At which biaxial strain in the (0001) plane does the volume per atom of CdCl2 (R-3m) come to 25.136 Å³, within 0.040 Å³? This is found out here by a series of calculations with PBE+D3(BJ), carried out in GPAW. The choice of settings is limited, since a run can be set up only at -1.2, 0, +1.2 and +2.4 %.

The first run is made at -1.2 %, and a value of 24.543 Å³ is obtained. The result obtained so far is too low. This can be corrected by using the fact that stretching a crystal usually gives it more volume. On that basis +1.2 % is chosen, giving 25.150 Å³. The target is therefore met within the tolerance, and the search ends here after two runs.